Biaxial strain in the (10-10) plane needed for a chosen volume per atom in Ti4WC5 (R-3m)

We looked for the biaxial strain in the (10-10) plane at which the volume per atom of Ti4WC5 (R-3m) comes to 10.20 Å³, allowing a tolerance of 0.02 Å³. Each run used PET-OMAD-S in UPET. Bear in mind that we can only look at 0, +1, +2 and +3 %, since those are the settings for which runs can be done here.

The search begins at 0 %, which gives 9.94 Å³.

The value so far is too low. Since stretching a crystal usually gives it more volume, the next setting to try is +2 %, which gives 10.20 Å³.

That is close enough to the target of 10.20 Å³, and the search ends.